We ask what biaxial strain in the (001) plane brings the maximum zone-centre phonon frequency without LO shift of GaIn2As3 (I-4m2) to 235.16 cm⁻¹, allowing a deviation of 0.50 cm⁻¹. The answer is sought through calculations with PBEsol in VASP 6.6.1. Only the settings -1.2, 0, +1.2 and +2.4 % are open to calculation, which means that the value in question has to be located within this fixed set.

The first run, at 0 %, gives 238.38 cm⁻¹. This is too high, and since a single run does not show which way to go, a second run is made at -1.2 %. It gives 243.66 cm⁻¹. On a linear estimate based on the last two runs the target lies at roughly +0.7 %. Of the settings available, +1.2 % comes closest, and there the result is 234.97 cm⁻¹. This meets the target 235.16 cm⁻¹ within the tolerance, which concludes the search after three runs.